### Finding the wanted transverse speed of sound among crystals of four elements

The question is which of 9 crystals of four elements has a transverse speed of sound of 2.14 km/s, within 0.08 km/s. I calculate the transverse speed of sound with SevenNet-l3i5 in SevenNet, one candidate at a time.

We already have the volume per atom for every candidate from earlier calculations. They are:

| candidate | volume per atom (Å³) |
|---|---|
| LiAg2AsO4 (I-42m) | 13.93 |
| Mg2ScGa3O8 (R-3m) | 11.15 |
| Cu3Si2GeP6 (C2) | 18.35 |
| Ti2NbCN2 (I4mm) | 10.28 |
| HfTiPb2O6 (Fm-3m) | 13.38 |
| SiGeSnN4 (I2_12_12_1) | 12.19 |
| NbMnInCo (F-43m) | 14.76 |
| SrTaNO2 (P4mm) | 13.72 |
| Al8Ni5Cu2Ir (Cmmm) | 12.57 |

I let earlier results for crystals of four elements guide the choice. In those, the transverse speed of sound is mostly lower where the volume per atom is larger.

I start with NbMnInCo, which gives 1.71 km/s. Too low, so I move to a smaller volume per atom. LiAg2AsO4 has 13.93 Å³ and comes out at 1.40 km/s. LiAg2AsO4 breaks the rule of thumb and lands further from the target. The volume per atom is only part of it. Since the result lies below the target, I pick Al8Ni5Cu2Ir, whose volume per atom is smaller at 12.57 Å³. It gives 2.16 km/s. This lies within the tolerance, so the search ends with this crystal after three runs.